Crystals that contain beryllium screened by transverse speed of sound

Target: a transverse speed of sound of 2.1 km/s within 0.2 km/s. Candidates: 12 crystals that contain beryllium. Calculations: r2SCAN, the unnamed code, one at a time.

Each candidate, with its mean atomic mass, which is already known:

| candidate | structure | mean atomic mass (u) |
|---|---|---|
| BePd | CsCl type | 57.7 |
| BeCu3S4 | P-43m | 41.0 |
| ZrHfBe10 | P6/mmm | 30.0 |
| BeSeO4 | I-4 | 25.3 |
| BeSO4 | I-4 | 17.5 |
| Be2C | antifluorite | 10.0 |
| BeCd5Se3S3 | P3m1 | 75.3 |
| ZrBe5 | P6/mmm | 22.7 |
| MgBe7C4 | P-43m | 11.3 |
| ZnBe3Te2S2 | R3m | 51.5 |
| BaBe3O4 | P-62c | 28.5 |
| BeCdHgSe3 | P3m1 | 93.2 |

Among crystals that contain beryllium, a higher mean atomic mass has mostly gone with a lower transverse speed of sound in earlier results. The choice of candidate follows this trend.

Run 1, ZrHfBe10: 5.1 km/s. Too high. Next candidate, higher in mean atomic mass: BePd (57.7 u), with 2.8 km/s. The linear estimate for the mean atomic mass is about 66.1 u, and of the remaining candidates BeCd5Se3S3 comes nearest, with 75.3 u. It gives 1.8 km/s. After three runs, the search ends without a match. The results and the search rule place the required mean atomic mass between 57.7 u and 75.3 u, and none of the untried candidates falls in that range. The nearest value obtained is BeCd5Se3S3's, 1.8 km/s.